## Target maximum zone-centre phonon frequency without LO shift of AlCo (CsCl type): search over pressure

Calculations with PBEsol in VASP were used to determine the pressure at which the maximum zone-centre phonon frequency without LO shift of AlCo (CsCl type) reaches 362.6 cm⁻¹, within 2.0 cm⁻¹. No settings other than 0, 3, 6, 9 and 12 GPa were considered in the calculations.

First, a run at 6 GPa is performed, giving 359.1 cm⁻¹. The result lies below the target. To find the direction, a second run is performed at 3 GPa, which yields 350.4 cm⁻¹.

Since the last step was in the wrong direction, the next run is made at 12 GPa, on the opposite side. It yields 375.4 cm⁻¹. Since the target falls between the results at 6 GPa and 12 GPa, the next run is made at 9 GPa, between the two. It yields 367.5 cm⁻¹. Between the neighbouring settings 6 GPa and 9 GPa the result passes through the target 362.6 cm⁻¹, but neither setting gives a value within the tolerance. A straight line through the two results meets the target at about 7.3 GPa. The closer setting is 6 GPa, with 359.1 cm⁻¹.

The runs are summarized in the following table in the order in which they were made.

| pressure (GPa) | max. phonon at Γ, no LO shift (cm⁻¹) |
|---|---|
| 6 | 359.1 |
| 3 | 350.4 |
| 12 | 375.4 |
| 9 | 367.5 |